# Finding the pressure that gives ZrHfGe2O8 (I-4) its desired lattice parameter c

The aim here is to find the pressure at which ZrHfGe2O8 (I-4) attains a lattice parameter c of 10.437 Å, to within 0.010 Å. The answer comes from calculations with PBE, run in VASP 6.6.1. Within this study, a crystal can be computed at 0, 2.5, 5 and 10 GPa only.

The first run, at 0 GPa, gives 10.644 Å.
It is well established that pressure usually shortens the lattice parameters. As the current result was too high, the setting 2.5 GPa was the sensible next choice, and it returned 10.585 Å.
A straight line through the last two runs reaches the target at about 8.8 GPa. The nearest available setting is 10 GPa, which gives 10.435 Å.
The value is acceptably close to 10.437 Å, and no further runs are required.